The question was which of 14 crystals of space group P4/mmm that contain ruthenium would give a c-axis Drude plasma energy of 6.771 eV, with a tolerance of 0.200 eV. Candidates were calculated one after the other with PBE in VASP. Earlier calculations had given the volume per atom for every candidate. The values were as follows.

\begin{tabular}{lr}
\hline
candidate & volume per atom (Å³) \\
\hline
NbCo2Ru & 12.9 \\
PdRu & 14.5 \\
Al2CuRu & 13.5 \\
Co2NiRu & 11.7 \\
Ru2SiGe & 13.3 \\
CoRu & 12.2 \\
NiRu & 12.4 \\
NbAlRu2 & 14.8 \\
Ti2AlRu & 15.4 \\
Al2CoRu & 12.7 \\
TaNb2Ru3 & 16.0 \\
TaAl2Ru3 & 14.4 \\
Al2RhRu & 13.5 \\
Ti2TaRu3 & 15.0 \\
\hline
\end{tabular}

Previous results for crystals of space group P4/mmm that contain ruthenium pointed to a lower c-axis Drude plasma energy in those with a larger volume per atom, and this served as the guide for the search.

The search began with CoRu. Its c-axis Drude plasma energy was calculated as 7.528 eV. Because the last result was too high, NbCo2Ru, with a larger volume per atom of 12.9 Å³, was calculated next and gave 5.650 eV. From the last two results, a linear estimate pointed to a volume per atom of about 12.5 Å³. Among the remaining candidates, NiRu was closest, with 12.4 Å³, and its result was 6.875 eV. This was the crystal in question, found after three runs.